For Y2ScCu3O6 (C2/m), the share of Cu replaced by Ag is changed until the lattice parameter c is 6.5019 Å, within 0.0300 Å. All runs are done with r2SCAN in the unnamed plane-wave code. Only the values 0, 33.3, 66.7 and 100 % can be sampled in the calculations.

We start at 33.3 %. The result is 6.1798 Å. The value is too low. With one run, the direction is not yet known. A second run at 66.7 % gives 6.3117 Å. The step went the right way. Going further, to 100 %, gives 6.5063 Å. This is within the tolerance of the target. The search ends here. By interpolation, the value would be exactly 6.5019 Å at about 99.2 %.